The task is to find the pressure at which SnO (Cmc2_1) has a lattice parameter a of 4.6203 Å, to within 0.0004 Å. The calculations use rev-vdW-DF2 in VASP 6.6.1. Only the following settings are available for runs: 0, 2, 4 and 6 GPa.

At 4 GPa, the starting point, the result is 4.6195 Å. The first value lies below the target. To learn which way to move, we add a run at 0 GPa, giving 4.6001 Å.

Since the value moved the wrong way, the next setting is 6 GPa, on the other side. The result is 4.6204 Å. The value falls within the tolerance, so no further runs are needed. In all, the search took three runs.